### Which of the crystals that contain lead comes closest to the wanted band gap

Which of 12 crystals that contain lead has a band gap of 1.49 eV, within 0.09 eV? The band gap is calculated with WC in SIESTA 5.4.2, one candidate at a time.

The table lists the formation energy of each candidate, taken from earlier calculations.

```
candidate           formation energy (eV/atom)
HgPbS2 (P3m1)                           -0.389
BaPbF6 (R-3m)                           -2.766
Cd2GePbAs4 (I-4)                         0.021
ZrTiPb2O6 (I4mm)                        -2.553
ScTaPb2O6 (P4/mmm)                      -2.574
CdPbS2 (P3m1)                           -0.511
CsPbBr2Cl (P4/mmm)                      -1.583
SiPb2C (R3m)                             1.128
Zr2HfPb3O9 (Cmmm)                       -2.599
LaSnPb2 (P4/mmm)                        -0.524
Pb3Te2Se (I4/mmm)                       -0.450
SrPb3 (R-3m)                            -0.422
```

Among crystals that contain lead, a higher formation energy has mostly gone with a smaller band gap in earlier results. The choice of candidates follows this.

For the first candidate, SrPb3, the calculated band gap is 0.00 eV. The result falls short of the target. The next candidate should have a lower formation energy, and ZrTiPb2O6, at -2.553 eV/atom, is chosen. It yields 2.23 eV. A linear estimate places the target at a formation energy of about -1.846 eV/atom. Among those not yet calculated, CsPbBr2Cl comes closest with -1.583 eV/atom. It yields 1.53 eV. The target was 1.49 eV. This crystal meets it within the tolerance, so the search stops here.